## Choice of the pressure for a prescribed minimum direct gap of MgZnSi2N4 (Pc)

The target is a minimum direct gap of 4.2 eV ± 0.1 eV for MgZnSi2N4 (Pc). The pressure is varied and each setting is evaluated with PBEsol in VASP 6.6.1. Calculations are available only at the following settings: 0, 5, 10 and 20 GPa.

The first setting, 0 GPa, yields 4.0 eV. An extreme setting was tried first. Its result was too low, which leaves only the settings on one side of it. Of these, 10 GPa is run next and gives 4.4 eV. Taking the last two results as linear gives about 5.0 GPa for the target. The nearest available setting is 5 GPa, with 4.2 eV. This agrees with the target within the tolerance. The search ends after three runs.